**Selecting from crystals that contain oxygen by density**

Which of 11 crystals that contain oxygen has a density of 5.335 g/cm³, within 0.100 g/cm³? The density is calculated with MACE-MPA-0 in MACE 0.3.16, one candidate at a time. The table below gives the mean atomic mass of each candidate, known in advance.

```
candidate          structure  mean atomic mass (u)
Mg5HgO6                 Cmmm                  34.8
NaTaNbAgO6                R3                  50.1
Ca2Ti2S3O3              Fmm2                  32.0
Cu2SO                  P-4m2                  43.8
BaCaC2O6                R-3m                  29.7
NbO2                P4_2/mnm                  41.6
Sb2O5                   Cmmm                  46.2
Hf2GeSnO8              I-4m2                  56.4
LiNbO3      cubic perovskite                  29.6
Ca2TiReO6              Fm-3m                  41.0
NaMgBO3                 C2/c                  17.7
```

The search relies on a trend seen in earlier results for crystals that contain oxygen. Those with a higher mean atomic mass mostly have a higher density.

First comes BaCaC2O6, with a density of 3.367 g/cm³.

The result is below the target. A crystal with a higher mean atomic mass is next, Sb2O5 at 46.2 u, and it gives 5.401 g/cm³.

The result meets the target value 5.335 g/cm³. This crystal is the one sought, found after two runs.